## Search among crystals that contain ruthenium for a given density

Among 11 crystals that contain ruthenium, one with a density of 8.09 g/cm³, within 0.20 g/cm³, is to be found. Candidates are calculated one at a time with PET-OMat-S in UPET 0.3.1. For guidance, the already known mean atomic mass of every candidate is tabulated below.

```
candidate            mean atomic mass (u)
RuMoGe2 (P2_1)                       85.6
TiRu2MoN4 (P3m1)                     50.2
RuMo (R-3m)                          98.5
Al8Pt7Ru (Pm-3m)                    105.2
Ti2Al3IrRu4 (P4mm)                   77.3
TiNbAl2Ru4 (Pmm2)                    74.9
TiCoRuSi6 (I4mm)                     41.8
Co3Ru (P-6m2)                        69.5
Ni3RuSi3Ge (Pm)                      54.3
TiNbAl3IrRu4 (Amm2)                  81.8
NiRu3Si3Ge (Pm)                      64.8
```

Earlier results for crystals that contain ruthenium show that those with a higher mean atomic mass mostly have a higher density. This was used to guide the choice.

1. The first candidate is RuMoGe2, with a density of 9.38 g/cm³.
2. Above target, so the next candidate has a lower mean atomic mass: Co3Ru at 69.5 u, giving 9.83 g/cm³.
3. Against the rule of thumb, Co3Ru moved the result away from the target. Clearly the mean atomic mass is not the only factor, and the search goes on. Since the last value exceeds the target, a candidate with a lower mean atomic mass is chosen. TiRu2MoN4 (50.2 u) gives 8.14 g/cm³.

This crystal meets the target. The search was completed in three runs.